# Finding a crystal with a target electron affinity among sheets that contain tellurium

Out of 15 sheets that contain tellurium, which one has an electron affinity of 5.02 eV, to within 0.04 eV? I calculated the candidates one by one with LDA in GPAW 26.7.0. The atomic positions and cell shapes were taken from a prior PBE+D3(BJ) relaxation.

The table below lists the band gap of each candidate, as known from earlier calculations.

```
candidate,form,band gap (eV)
ZrGeTe4,single layer,0.6
PtTe2,single layer,0.7
BiSb3Te4Se2,single layer,0.6
BiSbTeSe2,"parallel, Se over Te",0.5
Sb2TeSe2,3 layers,0.3
BiSb3Te5Se,single layer,0.6
WMoTeSe3,2 layers,1.1
TeI,2 layers,0.5
Y2Te2Se,"parallel, Te over Y",0.6
MnBi2Te4,"parallel, Te over a deeper Te",0.3
GaTe,"turned 180°, Te over a hollow",0.8
InSbTe2Se,2 layers,0.3
Ga5InTe6,2 layers,1.1
Sb6Te8S,single layer,0.7
Sb4Te5Se,2 layers,0.4
```

For sheets that contain tellurium, earlier results show that those with a larger band gap mostly have a smaller electron affinity. That helps decide which candidate to try next. I started with TeI, whose electron affinity comes out as 4.80 eV. Too low, so the next choice is Sb4Te5Se, whose band gap is smaller at 0.4 eV. The result is 4.42 eV. The result for Sb4Te5Se moved away from the target, against the rule of thumb, so the band gap is not the only thing that matters here. Since the result is too low, I moved to a crystal with a smaller band gap, namely Sb2TeSe2 (0.3 eV), which gives 5.03 eV. With this result the crystal counts as a match for 5.02 eV, and no further candidates need to be checked.